**Screening crystals of space group Cmm2 for a specified formation energy**

This experiment searches 9 crystals of space group Cmm2 for a formation energy of -2.53 eV/atom, with a tolerance of 0.10 eV/atom. The formation energy of each candidate is obtained separately with PBEsol in VASP.

The mean atomic mass of each candidate is already known and is listed below.

```
candidate	mean atomic mass (u)
ZnCd3Te2S2	90.24
Al5Ni3Cu4	47.10
ZrSn2PbO8	55.32
In2B2SbP3	58.24
Ba2CaTi3O9	40.16
TaW	182.39
TaCu3As2I2	96.90
Nb2GeSnO8	42.10
KEuZn5Pd5	87.50
```

For crystals of space group Cmm2, previous results show that the formation energy is mostly higher where the mean atomic mass is higher. The next candidate is chosen with this in mind.

The calculation of Al5Ni3Cu4, as first candidate, yields -0.09 eV/atom. Too high. Moving to a lower mean atomic mass, the search takes Ba2CaTi3O9, whose mean atomic mass is 40.16 u, and obtains -3.22 eV/atom. Since the value lies below the target, Nb2GeSnO8 is chosen for its higher mean atomic mass of 42.10 u. Its result is -2.17 eV/atom. Search concluded without a match. On the results so far and the selection rule, the sought crystal should have a mean atomic mass between 40.16 u and 42.10 u, yet none of the remaining candidates falls within that interval. The closest value obtained was that of Nb2GeSnO8, at -2.17 eV/atom.